# The density of states near the Fermi level of TaN (WC type) as a function of thickness of a film with (11-20) faces

We want to find the thickness of a film with (11-20) faces at which TaN (WC type) has a density of states near the Fermi level of 0.530 states/eV per atom, to within 0.010 states/eV per atom. The calculations use PBEsol in VASP. Keep in mind that the runs are limited to 4.4, 5.9, 7.3 and 8.8 Å.

We start at 4.4 Å and get 1.063 states/eV per atom.

We started at the edge of the range and landed too high. From here the search can only go one way, so we try 7.3 Å. This gives 0.532 states/eV per atom.

This is within the tolerance, and no further runs are needed.